We search 14 crystals that contain magnesium for a transverse speed of sound of 3.41 km/s, allowing a deviation of 0.10 km/s. The calculations, one candidate at a time, use SevenNet-0 in SevenNet 0.13.0. Below you find the mean atomic mass of each candidate, taken as known before the search starts.

| candidate | structure | mean atomic mass (u) |
|---|---|---|
| Mg2HgTe2Se | P3m1 | 97.2 |
| MgTiO3 | R-3c | 24.0 |
| KMgF3 | cubic perovskite | 24.1 |
| Mg2TaN3 | C2/m | 45.3 |
| LiMg | CsCl type | 15.6 |
| MgZnSn2As4 | Aem2 | 78.3 |
| Mg3Te2Se | I-4m2 | 67.8 |
| K2MgH4 | I4/mmm | 15.2 |
| MgGeO3 | R-3 | 29.0 |
| Ba2MgS3 | P-6 | 65.9 |
| MgGa2Te2Se2 | C2 | 82.4 |
| MgScGaO4 | R3m | 29.0 |
| MgZn2CdS4 | Cm | 49.5 |
| Mg2TiSiO6 | R-3 | 22.1 |

Since earlier results for crystals that contain magnesium show that those with a higher mean atomic mass mostly have a lower transverse speed of sound, we let the mean atomic mass guide our choice.

1. Our first choice is LiMg. Its transverse speed of sound is 2.90 km/s.
2. That falls short of the target, so we move to K2MgH4, which has a lower mean atomic mass of 15.2 u. The calculation gives 3.44 km/s.

That makes this crystal the one sought, and no further candidates need to be checked.